The aim of this search is to find the biaxial strain in the (0001) plane at which the volume per atom of Ti3Pt3SiGe2 (P3m1) reaches 17.410 Å³, within 0.020 Å³. The question is answered with PBE calculations in ABINIT. The calculations are possible at the settings -1, -0.5, 0, +0.5 and +1 % and at no others.

As a starting point, a run at 0 % yields 17.633 Å³. Stretching a crystal usually gives it more volume, as is known from physics. With the current value too high, this fixes the side on which the next setting lies, and −1 % was therefore run. Its result was 17.416 Å³. The value now agrees with the target of 17.410 Å³ within the tolerance, and the search is complete after two runs.